We seek, among 11 crystals that contain magnesium, a crystal whose maximum zone-centre phonon frequency without LO shift equals 658 cm⁻¹ to within 20 cm⁻¹, calculating the maximum zone-centre phonon frequency without LO shift of each candidate in turn with SIESTA 5.4.2 using PBEsol. Earlier calculations provide the bulk modulus for every candidate, as summarised below.

| candidate | bulk modulus (GPa) |
|---|---|
| MgGeN2 (R-3m) | 184.9 |
| Mg3ZnSe4 (C2/m) | 67.9 |
| MgSnPbS3 (P3m1) | 65.0 |
| MgIn3 (Cu3Au type) | 44.6 |
| Mg2AlAgTe4 (I-42m) | 42.3 |
| MgSnN2 (P3m1) | 114.1 |
| Mg2Pb (antifluorite) | 40.7 |
| Mg3ZnSe4 (Pm-3m) | 68.6 |
| MgB2 (P6/mmm) | 154.5 |
| MgS (wurtzite) | 55.4 |
| MgCdGe (half-Heusler) | 55.8 |

Among crystals that contain magnesium, earlier results indicate that a higher bulk modulus mostly goes together with a higher maximum zone-centre phonon frequency without LO shift, which served as a guide in selecting the next candidate. Calculated first, Mg2AlAgTe4 has a maximum zone-centre phonon frequency without LO shift of 308 cm⁻¹. Because the last value is too low, MgSnN2 is chosen next for its higher bulk modulus of 114.1 GPa, yielding 646 cm⁻¹. As this result meets the target within the tolerance, this crystal is the one being looked for, and the search was complete after two runs.